For SrF2 (fluorite), the pressure is varied until the Debye temperature is within 1.00 K of 378.76 K. All runs use PET-OMAD-S in UPET. The permitted settings are 0, 3, 6 and 12 GPa. No other values can be requested.

Run 1: 0 GPa, result 376.36 K.

Result of the first run, at an extreme setting: too low. Settings on one side are therefore excluded, and 3 GPa is run next. It gives 381.94 K. The search ends without a match. The target 378.76 K lies between the results for the adjacent settings 0 GPa and 3 GPa, and both are outside the tolerance. 0 GPa comes closest (376.36 K). A straight line between the two results gives about 1.3 GPa.